### Finding a target Young's modulus among crystals of three elements

In this exercise I search 11 crystals of three elements for a Young's modulus of 72 GPa, within 4 GPa, calculating one candidate at a time with GFN1-xTB in tblite 0.8.0. Before starting, I list the mean nearest-neighbour distance of the candidates, which earlier calculations have already provided.

| candidate | structure | mean nearest-neighbour distance (Å) |
|---|---|---|
| Al2GaAs3 | I-4m2 | 2.4313 |
| SiGe4Sn3 | P-43m | 2.5162 |
| In8As5P3 | Amm2 | 2.5972 |
| SiGe9Sn2 | Cm | 2.4936 |
| Ga3AsP2 | P3m1 | 2.4482 |
| Al3In2P5 | R3m | 2.4270 |
| AlIn3P4 | P3m1 | 2.5122 |
| TiRu3O8 | C2/m | 1.8745 |
| Ti4MoN3 | P6_3/mmc | 2.1890 |
| CuAg3Br4 | P-43m | 2.5958 |
| Si6GeSn5 | P3m1 | 2.4886 |

Among crystals of three elements, earlier results show that a larger mean nearest-neighbour distance mostly comes with a lower Young's modulus. So I use the mean nearest-neighbour distance to decide which candidate to try. Starting with SiGe9Sn2, I find 80 GPa. The result is above the target. I therefore choose SiGe4Sn3, with a larger mean nearest-neighbour distance of 2.5162 Å, and get 65 GPa. This is too low, so I take a crystal with a smaller mean nearest-neighbour distance next: AlIn3P4, whose mean nearest-neighbour distance is 2.5122 Å. It gives 71 GPa. With this result I have found the crystal I was looking for.